**Finding the pressure that gives SrTa2Bi2O9 (I4/mmm) the effective hole mass we want**

Which pressure gives SrTa2Bi2O9 (I4/mmm) an effective hole mass of 1.625 mₑ, to within 0.006 mₑ? We find out by calculating with r2SCAN in VASP. We can only run calculations at 0, 2, 4 and 6 GPa, so those are the settings we have to work with.

At 4 GPa, our first calculation gives 1.536 mₑ. That lands below the target. To see which way to go, we run a second time at 2 GPa and get 1.577 mₑ. We take a linear estimate through the last two runs: about −0.3 GPa. The nearest available setting, 0 GPa, gives 1.621 mₑ. That falls inside the tolerance around the target, and we are done after three runs.